The task is to find the biaxial strain in the (10-10) plane that brings the mean nearest-neighbour distance of HgSe (P3_121) to 2.541 Å, within 0.001 Å, with PBEsol calculations in VASP 6.6.1. Runs could be performed at 0, +1.5, +3 and +4.5 % and at no other settings.

A first calculation at 0 % gives 2.550 Å. The first run, at the extreme end of the available settings, gives a value above the target, so only the settings on one side remain. The next is +1.5 %, which gives 2.547 Å.

Drawn through the last two runs, a straight line meets the target at about +4.5 %. The next run is at +4.5 %, the nearest setting, and gives 2.536 Å. A straight line through the last two runs reaches the target at about +3.1 %. The nearest available setting, +3 %, gives 2.542 Å. This falls within the tolerance, which concludes the search.